Goal: an effective hole mass of 0.348 mₑ, within 0.010 mₑ, among 13 crystals of space group P3m1 that contain selenium. Method GLLB-SC, program GPAW 26.7.0, one crystal per run. Geometry from a prior relaxation with PBEsol.

Earlier calculations give the following minimum direct gap for the candidates.

\begin{tabular}{lr}
\hline
candidate & minimum direct gap (eV) \\
\hline
Mg2Cd4Te3Se3 & 1.4 \\
ZnCd2SeS2 & 1.6 \\
BeCd3Se2S2 & 2.0 \\
Zn3Cd3SeS5 & 2.4 \\
Mg2Cd4SeS5 & 2.2 \\
MgCdSeS & 3.2 \\
Zn4SeS3 & 2.9 \\
MgPbSe2 & 2.6 \\
Ca2Zn2SeS3 & 2.8 \\
Cd6SeS5 & 1.9 \\
Pb2SeS & 2.1 \\
Cd4Pb2SeS5 & 2.3 \\
Cd3HgSeS3 & 1.3 \\
\hline
\end{tabular}

Earlier results for crystals of space group P3m1 that contain selenium show that a larger minimum direct gap mostly goes with a larger effective hole mass. This guides the choice of candidates here.

First candidate: ZnCd2SeS2. Effective hole mass: 0.430 mₑ. Above target, so smaller minimum direct gap next: Mg2Cd4Te3Se3, minimum direct gap 1.4 eV, gives 0.344 mₑ. That meets the target of 0.348 mₑ, so this crystal is the one looked for. Stopped after two runs.